At which share of S replaced by Te does the Poisson's ratio of PbS (rock salt) reach 0.2604, within 0.0006? This is answered with PBE calculations in GPAW. Calculations can be carried out only at the following settings: 0, 25, 50, 75 and 100 %.

The first run, at 75 %, gives 0.2483. Too low so far. With only one run the direction is unknown, so 50 % is tried next and gives 0.2543. Drawing a straight line through the last two results points to about 25 %. At 25 %, the nearest setting available, the result is 0.2590. Right direction, but not far enough yet. At 0 %, further along, the result is 0.2604. The search is complete, since this value is within the tolerance.